For HfGa3Ni12 (P4/mmm), the biaxial strain in the (001) plane is sought at which the volume per atom comes to 11.11 Å³, with a tolerance of 0.01 Å³. Each run uses LDA as implemented in VASP. The available runs are restricted to the settings -1, 0, +1 and +2 %.

The initial run is made at 0 % and gives 10.99 Å³. The last value was too low. Because stretching a crystal usually gives it more volume, the search continued at +2 %, where the value is 11.11 Å³. With this result the target of 11.11 Å³ is met within the tolerance, and the search ends.